### The effective hole mass of crystals that contain sulfur: looking for a target value

The target is an effective hole mass of 0.65 mₑ, within 0.04 mₑ, among 13 crystals that contain sulfur. Calculations with r2SCAN+D4 in the unnamed code were done for one candidate at a time. The band gap of each candidate is already known from earlier calculations and is listed in the table below.

| candidate | structure | band gap (eV) |
|---|---|---|
| Ga3InSe2S2 | P3m1 | 1.53 |
| Zn2Cd2SeS3 | R3m | 1.65 |
| In2SeS | P-6m2 | 0.99 |
| Na3SI | Pm-3m | 3.17 |
| ZnGaCuS3 | Cm | 1.01 |
| Al2TeS2 | I4_1md | 3.11 |
| In6Te2SeS3 | Cm | 0.84 |
| Zn8TeSe3S4 | Pm | 1.31 |
| Bi2TeSeS | R3m | 1.31 |
| Al2SeS | P-6m2 | 1.61 |
| Al2Se2S | Imm2 | 2.69 |
| Al4Se3S | P3m1 | 1.64 |
| Be2GaCuS4 | I-42m | 2.49 |

Among crystals that contain sulfur, previous results show that the effective hole mass is mostly larger where the band gap is larger, so the choice was guided by the band gap.

The calculation for Al2TeS2, the first candidate, gives 1.76 mₑ.

Since the result is too high, I moved to ZnGaCuS3, whose band gap is smaller at 1.01 eV, and this gives 0.52 mₑ.

Since the result is too low, I moved to Zn8TeSe3S4, whose band gap is larger at 1.31 eV, and this gives 0.35 mₑ.

The rule of thumb does not work for Zn8TeSe3S4, whose result moved away from the target. The band gap is evidently not the whole story, and the search goes on. Since the result is too low, I moved to Zn2Cd2SeS3, whose band gap is larger at 1.65 eV, and this gives 0.37 mₑ.

The value is below the target, so the next candidate has a larger band gap. This is Be2GaCuS4 (2.49 eV), which gives 0.64 mₑ.

Be2GaCuS4 comes out at 0.64 mₑ, which meets the target of 0.65 mₑ, so five runs were enough.